At which biaxial strain in the (0001) plane does the volume per atom of CoCuPt (P3m1) come to 12.342 Å³, within 0.020 Å³? I tried to answer this with PBEsol calculations in VASP 6.6.1. The settings available to me were limited to -1.6, -0.8, 0, +0.8 and +1.6 %.

My first run, at +1.6 %, gives 12.840 Å³. So far the value was too high. It is well established that stretching a crystal usually gives it more volume, so the next setting to try was 0 %, and it gave 12.592 Å³.

The linear estimate from the last two runs is about -1.61 %. The nearest setting I can use is -1.6 %, which gives 12.342 Å³. Since this is within the tolerance, there was no need for another run.